This search covers 8 crystals that contain cobalt. The target density of states near the Fermi level is 0.932 states/eV per atom, with a tolerance of 0.040 states/eV per atom. One candidate at a time is calculated with rev-vdW-DF2, using VASP 6.6.1. All structures had already been relaxed with PBEsol. This is a different method from the one used for the values.

The table below lists the mean atomic mass of each candidate. These values are already known.

| candidate | structure | mean atomic mass (u) |
|---|---|---|
| VCo3 | I4/mmm | 57 |
| CoCu | C2/m | 61 |
| YCo5 | P6/mmm | 64 |
| Co2NiSi6 | P-3m1 | 38 |
| FeCo2 | P-6m2 | 58 |
| CoRuSi2 | P2_1 | 54 |
| CoNiCuPt | Pmmm | 94 |
| Co2Mo | cubic Laves | 71 |

Within crystals that contain cobalt, crystals with a higher mean atomic mass mostly show a higher density of states near the Fermi level. This comes from earlier results. It guides which candidate we try.

1. The first crystal tried is CoRuSi2. The result is 0.630 states/eV per atom.
2. This is below the target. A higher mean atomic mass should help. YCo5 has a mean atomic mass of 64 u, and its result is 1.625 states/eV per atom.
3. By a straight line through the last two results, the target lies near a mean atomic mass of 57 u. We take VCo3, whose mean atomic mass of 57 u is closest among those left. It gives 1.157 states/eV per atom.

This search did not find a suitable crystal. For the target of 0.932 states/eV per atom, the wanted mean atomic mass should lie between 54 u and 57 u. This range follows from the results so far and from the rule used in the search. No candidate still to be tried falls in it. The closest result in three runs was 1.157 states/eV per atom, found for VCo3.